This entry identifies which of 12 single layers has an in-plane Young's modulus of 18.3 N/m, within 4.0 N/m. It calculates the in-plane Young's modulus for one candidate at a time with SevenNet-l3i5 in SevenNet.

The table below lists the mean nearest-neighbour distance for each candidate, taken from earlier calculations.

```json
[
  {"candidate": "SnSe", "mean nearest-neighbour distance (Å)": 2.722},
  {"candidate": "ReSeS", "mean nearest-neighbour distance (Å)": 2.439},
  {"candidate": "NbS2", "mean nearest-neighbour distance (Å)": 2.493},
  {"candidate": "HfO2", "mean nearest-neighbour distance (Å)": 2.111},
  {"candidate": "BeAl2S4", "mean nearest-neighbour distance (Å)": 2.252},
  {"candidate": "Sb", "mean nearest-neighbour distance (Å)": 2.871},
  {"candidate": "ZrHfBr2N2", "mean nearest-neighbour distance (Å)": 2.401},
  {"candidate": "CrCl3", "mean nearest-neighbour distance (Å)": 2.361},
  {"candidate": "NbSbC2", "mean nearest-neighbour distance (Å)": 2.107},
  {"candidate": "TaSe2", "mean nearest-neighbour distance (Å)": 2.615},
  {"candidate": "NiBrCl", "mean nearest-neighbour distance (Å)": 2.456},
  {"candidate": "ZrS2", "mean nearest-neighbour distance (Å)": 2.581}
]
```

Among single layers, a larger mean nearest-neighbour distance mostly goes with a lower in-plane Young's modulus, according to earlier results. The search uses this to choose candidates. The first result, for NiBrCl, is 41.0 N/m. Since the value lies above the target, the search picks ZrS2, whose mean nearest-neighbour distance of 2.581 Å is larger. It gives 61.7 N/m. Contrary to the rule of thumb, the value for ZrS2 lies further from the target, so other factors besides the mean nearest-neighbour distance play a part. Since the value lies above the target, the search picks SnSe, whose mean nearest-neighbour distance of 2.722 Å is larger. It gives 22.2 N/m. This crystal is the one the search looks for, so the search stops here.